We searched for the biaxial strain in the (001) plane that brought the density of TiSiGe (Fdd2) to 5.57 g/cm³, within 0.01 g/cm³, using PET-OMat-S calculations performed with UPET. The grid of settings comprised -1.6, -0.8, 0, +0.8 and +1.6 % only.

The search began at 0 %, where the value was 5.42 g/cm³. The result was too low. It is known that stretching a crystal usually lowers its density. The search therefore moved to -1.6 %, and this run gave 5.57 g/cm³. This agreed with the target of 5.57 g/cm³ within the tolerance, and no more runs were needed after two runs.